For Li6AsClO5 (F-43m), the biaxial strain in the (001) plane is to be found at which the minimum direct gap equals 3.763 eV within 0.005 eV. Runs are made with PBEsol in Quantum ESPRESSO 7.5. No settings other than 0, +0.75, +1.5 and +2.25 % are available for runs.

The search is begun at 0 %, where 3.797 eV is found. The first run was made at an extreme of the available settings, and the value obtained was too high. Only the settings on one side therefore remain, and +1.5 % is taken next. It gives 3.726 eV.

From a straight line through the two latest points, the target is expected at about +0.72 %. A run at +0.75 %, the nearest possible setting, gives 3.762 eV. The result agrees with the target, 3.763 eV, to within the tolerance. The search is therefore stopped.

In the table below, each run is given in the order in which it was performed.

```
strain (%)  minimum direct gap (eV)
0                             3.797
1.5                           3.726
0.75                          3.762
```